Take SiC (wurtzite). Which biaxial strain in the (0001) plane gives it a band gap of 2.76 eV, to within 0.01 eV? We'll find out by running r2SCAN in Quantum ESPRESSO. The structures weren't relaxed with the same method. That was done beforehand with PBE. We can't pick any setting we like. We can run at -1, -0.5, 0, +0.5 and +1 %, and only there.

We start at 0 %. That gives 2.70 eV. The value is too low. To see which way it moves, we need a second run. At +1 % it's 2.81 eV. A linear estimate from the last two runs says about +0.55 %. Closest available is +0.5 %. It gives 2.76 eV. That is inside the tolerance. We end the search after three runs.